Task: among 13 films with (11-20) faces, find one whose surface energy is 0.49 J/m², within 0.10 J/m². Candidates are computed one after another. We use LDA in VASP. Earlier calculations give the mean nearest-neighbour distance of each candidate. The table lists these values.

```
candidate	crystal structure	film	mean nearest-neighbour distance (Å)
TiS(11-20)	WC type	8.0 Å	2.3879
MgAg(11-20)	R-3m	7.5 Å	2.7770
Sc2InN3(11-20)	P3m1	3.4 Å	1.9863
Ga2SbP(11-20)	R3m	6.1 Å	2.4018
NiSnSb2(11-20)	R3m	8.3 Å	2.5355
GaInAsP(11-20)	R3m	6.1 Å	2.4130
BiSb(11-20)	R3m	8.8 Å	2.9605
MgGaInO4(11-20)	R3m	5.0 Å	1.9266
Ag2F(11-20)	CdI2 type	5.8 Å	2.3682
Hf3TiC4(11-20)	R-3m	6.4 Å	2.0914
Zn5TeSe4(11-20)	R3m	8.0 Å	2.3917
HfTaC2(11-20)	R-3m	7.9 Å	2.1499
AlGaPN(11-20)	P3m1	5.2 Å	2.0127
```

We limit the rule to films with (11-20) faces. For these, earlier results show that a larger mean nearest-neighbour distance mostly means a lower surface energy. The next candidate is chosen accordingly.

The first calculation is for Sc2InN3(11-20). It yields 1.62 J/m².

The value is too high. We choose Ag2F(11-20), whose mean nearest-neighbour distance is larger, at 2.3682 Å. It returns 1.02 J/m².

Draw a straight line through the last two points. It meets the target near a mean nearest-neighbour distance of 2.7055 Å. MgAg(11-20) is closest, at 2.7770 Å, and yields 1.04 J/m².

The value for MgAg(11-20) moved further from the target. The tendency with mean nearest-neighbour distance does not hold here. The search proceeds. To bring the value down, the search moves to a larger mean nearest-neighbour distance. With 2.9605 Å, BiSb(11-20) is chosen, and it gives 0.44 J/m².

That is the crystal we wanted. The search took four runs.